## The pressure at which Ni2Ge (P6_3/mmc) has the wanted lattice parameter c

The question is which pressure gives Ni2Ge (P6_3/mmc) a lattice parameter c of 5.025 Å, to within 0.003 Å. I answered it with r2SCAN calculations in GPAW. Runs are only available at 0, 1.5, 3, 4.5 and 6 GPa.

The first run, at 0 GPa, gives 5.034 Å.

So far the result is too high. Because pressure usually shortens the lattice parameters, the setting moves to 3 GPa, which gives 5.003 Å.

A straight line through the last two runs reaches the target at about 0.9 GPa. The nearest available setting is 1.5 GPa, which gives 5.018 Å.

There is no setting that hits 5.025 Å. It falls between the results of the adjacent settings 0 GPa and 1.5 GPa, both outside the tolerance. Closest: 1.5 GPa, with 5.018 Å. By linear interpolation the target corresponds to about 0.8 GPa.